Adjustment of strain along [0001] under uniaxial stress to obtain a given band gap in Y2ScAlO6 (R-3)

The search described here concerns the strain along [0001] under uniaxial stress at which the band gap of Y2ScAlO6 (R-3) attains 4.33 eV, allowing a deviation of 0.02 eV. It relies on calculations with PBEsol, run in GPAW 26.7.0. The set of permitted settings comprises -1.6, -0.8, 0, +0.8 and +1.6 % and nothing beyond these.

The search begins at 0 %, where the result is 4.42 eV. The value exceeds the target, but one run gives no indication of the direction to take. A second run at −1.6 % gives 4.26 eV. According to a linear estimate from the last two runs, the target lies at about −0.90 %. The calculation is carried out at −0.8 %, the nearest available setting, and produces 4.34 eV. The target is thereby reached within the tolerance, and the search closes after three runs.